Candidates among crystals that contain aluminium for a required band gap

Calculations with PBE in Quantum ESPRESSO were performed for one candidate at a time, in order to identify among 14 crystals that contain aluminium one whose band gap is 3.668 eV, within 0.100 eV. Before the present calculations, all structures had been relaxed using PBEsol. Each candidate's mean atomic mass, known beforehand, is shown below.

| candidate | structure | mean atomic mass (u) |
|---|---|---|
| Zr3Ti3Al2Ni | Amm2 | 58.9 |
| Al6Sb3AsP2 | Cm | 55.3 |
| Al8Sb3AsP4 | R3m | 48.7 |
| Al4Sb2AsP | Pm | 57.2 |
| AlGa2N3 | I-4m2 | 34.7 |
| AlInCu2O4 | C2/m | 41.6 |
| Ga3AlAs4 | Pm | 67.0 |
| LaYAl2O6 | I-42m | 37.8 |
| YAlO3 | I4/mcm | 32.8 |
| Ta5Al2C3 | R-3m | 99.5 |
| AlGaSbAs | R3m | 73.3 |
| GaAlSb2 | R3m | 85.1 |
| Ti5Al2C3 | R-3m | 32.9 |
| AlAuSeS | Pmn2_1 | 83.7 |

In the search, use was made of the tendency, seen in earlier results for crystals that contain aluminium, of a higher mean atomic mass to go mostly with a smaller band gap.

1. The first candidate is Al4Sb2AsP, whose band gap was calculated as 0.418 eV.
2. This result is too low, so a candidate with a lower mean atomic mass was taken next: YAlO3, with a mean atomic mass of 32.8 u. It gave 3.726 eV.

Since the result corresponds to the target of 3.668 eV, this crystal was taken as the one sought.